We sought the share of Al replaced by In at which the formation energy of Al2S3 (R-3c) reaches -1.1125 eV/atom within 0.0300 eV/atom, using PBEsol calculations in the unnamed plane-wave code. Calculations are available only at the following settings: 0, 25, 50, 75 and 100 %.

The search started at 75 % with a result of -0.7086 eV/atom. The result is too high. Because one run does not reveal the trend, a further calculation at 100 % was carried out, giving -0.5895 eV/atom. The last step went in the wrong direction, so the next run was made on the other side, at 50 %. It gives -0.8280 eV/atom. The last step went in the right direction but not far enough, so the next run was made further on, at 25 %. It gives -0.9671 eV/atom. The direction was correct but the step too small, and a further run at 0 % yields -1.1128 eV/atom. This agrees with the target of -1.1125 eV/atom within the tolerance, and the search ends after five runs. By interpolation, the setting that would give exactly -1.1125 eV/atom is estimated at about 0.1 %.